Find the pressure for which the minimum direct gap of YGa2N3 (Cm) is 1.537 eV, to within 0.010 eV. The minimum direct gap comes from PBEsol calculations in VASP. The available settings are 0, 2.5, 5 and 7.5 GPa. There are no runs at any other setting.

The first calculation, at 0 GPa, yields 1.278 eV. Too low at an extreme setting means the search can only move one way. The next run uses 5 GPa and returns 1.438 eV. A linear estimate from the last two runs gives about 8.1 GPa. The closest available setting is 7.5 GPa, and it gives 1.532 eV. That meets the target of 1.537 eV within the tolerance, which ends the search.